**Finding the strain along [100] under uniaxial stress that gives ZrHf3Se3S5 (Pm) a target mean nearest-neighbour distance**

For ZrHf3Se3S5 (Pm), we seek the strain along [100] under uniaxial stress at which the mean nearest-neighbour distance equals 2.5430 Å within 0.0005 Å, using LDA calculations in SIESTA 5.4.2. For reference, the available settings are 0, +1.5, +3 and +4.5 %, and no others.

We begin at 0 %, which gives 2.5383 Å. The value so far is too low. Since stretching a crystal usually moves its atoms apart, the next run moves to +3 %, which gives 2.5458 Å.

A straight line through the last two runs reaches the target at about +1.9 %. The nearest available setting is +1.5 %, which gives 2.5429 Å. The value is now close enough to 2.5430 Å, and the search ends after three runs.